**Finding the biaxial strain in the (0001) plane that gives PbSb2Te4 (R-3m) a target minimum direct gap**

You vary the biaxial strain in the (0001) plane for PbSb2Te4 (R-3m) until its minimum direct gap comes to 0.37 eV within 0.01 eV. The calculations run in VASP 6.6.1 with LAK. All calculations use geometries relaxed beforehand with r2SCAN+rVV10. Only the settings 0, +1.5, +3 and +4.5 % are available for runs.

The search begins at 0 %, which gives 0.54 eV. The first value is too high, and the setting behind it already lies at the edge of the range. The remaining candidates all lie on one side, and +1.5 % comes next. It yields 0.45 eV.

A straight line through the last two runs reaches the target at about +2.8 %. The nearest available setting is +3 %, which gives 0.37 eV. That meets the target within the tolerance. The search ends here, after three runs.